The question is at which biaxial strain in the (110) plane the volume per atom of PbO (P4/nmm) reaches 21.3 Å³, within 0.1 Å³. This can be answered with calculations using rVV10 in the unnamed plane-wave code. Only the following settings can be run: -1.5, 0, +1.5 and +3 %.

I started at 0 %, which gives 20.8 Å³. Here it helps to recall that stretching a crystal usually gives it more volume. The value is currently too low, so the next run uses +3 % and gives 21.9 Å³. From a straight line through the two most recent results, the target should be at about +1.4 %. The run at +1.5 %, as close as possible to that, gives 21.3 Å³. That falls within the tolerance around the target, which ends the search.